**Searching crystals that contain yttrium for a wanted band gap**

Question: which of 11 crystals that contain yttrium reaches a band gap of 0.441 eV, to within 0.100 eV? Candidates are run one after another with revTPSS in VASP.

The mean nearest-neighbour distance of every candidate is already known from earlier calculations:

| candidate | structure | mean nearest-neighbour distance (Å) |
|---|---|---|
| YAl2InN4 | Cmmm | 2.2360 |
| LaYSb2 | P4/mmm | 3.1658 |
| YBi2ClO4 | P4/mmm | 2.3934 |
| YNi2Ge2 | I4/mmm | 2.4838 |
| YS | rock salt | 2.7559 |
| Y2GaInS6 | P-6m2 | 2.5305 |
| YSi2 | P6/mmm | 2.5859 |
| LaYAl2O6 | Imm2 | 1.9875 |
| YAlGaN3 | Imm2 | 2.0913 |
| LaYN2 | P4/mmm | 2.5555 |
| YTaO4 | P-4m2 | 2.1086 |

Since earlier results for crystals that contain yttrium show a larger mean nearest-neighbour distance mostly going with a smaller band gap, the search follows that pattern when choosing candidates. First up is LaYSb2. Its band gap comes out at 0.000 eV. The result is below the target, so the next candidate should have a smaller mean nearest-neighbour distance. YS, with 2.7559 Å, comes out at 0.000 eV. That is too low, so next comes a crystal with a smaller mean nearest-neighbour distance: YSi2, at 2.5859 Å. It gives 0.000 eV. Too low. We move to a smaller mean nearest-neighbour distance and try Y2GaInS6 (2.5305 Å), which gives 0.496 eV. This crystal is the one we were after, and the search ends.